A crystal with a chosen minimum direct gap, picked from crystals of space group R3m

This entry searches 13 crystals of space group R3m for one with a minimum direct gap of 0.6 eV, within 0.1 eV. Candidates are calculated one by one with PBEsol in VASP 6.6.1. The volume per atom of each candidate is known from earlier calculations. The table lists them.

```
candidate    volume per atom (Å³)
MgPb4TeSe4                  27.82
Zn4CdSe3S2                  22.20
Cs2SeI3Br3                  37.71
MgZn4SeS4                   20.50
Mg2Zn2CdSe5                 25.05
ZnPb4Te4Se                  30.29
LiGaO2                      10.83
CdZnS2                      21.92
ScBN2                        9.81
Mg3Hg2SeS4                  24.39
Cd5Te3Se2                   31.76
Ca2TiSnO6                   12.38
Sn4Se3S5                    24.40
```

For crystals of space group R3m, earlier results indicate that the minimum direct gap is mostly smaller where the volume per atom is larger. The search uses this to decide which candidate to try. The search starts with Cd5Te3Se2. The result is 0.2 eV. That is too low. So the next candidate has a smaller volume per atom: ZnPb4Te4Se, with 30.29 Å³. It gives 0.6 eV. That matches 0.6 eV. Search done after two runs.